**Log: lattice parameter a of Cu2O (Pn-3m) as a function of share of Cu replaced by Ge**

Goal: a lattice parameter a of 4.255 Å for Cu2O (Pn-3m), within 0.004 Å, by tuning the share of Cu replaced by Ge. Calculations: r2SCAN in the unnamed code. I can only run the calculations at 0, 3.12, 6.25 and 12.5 %.

The first run, at 3.12 %, gives 4.265 Å.

The value is above the target. To find out which way to move, I ran 0 %, which gives 4.246 Å.

No setting hits the target. 0 % and 3.12 % are neighbours, and 4.255 Å lies between their results, but neither is within tolerance. The closest is 0 % with 4.246 Å. A straight line between the two reaches 4.255 Å at about 1.5 %.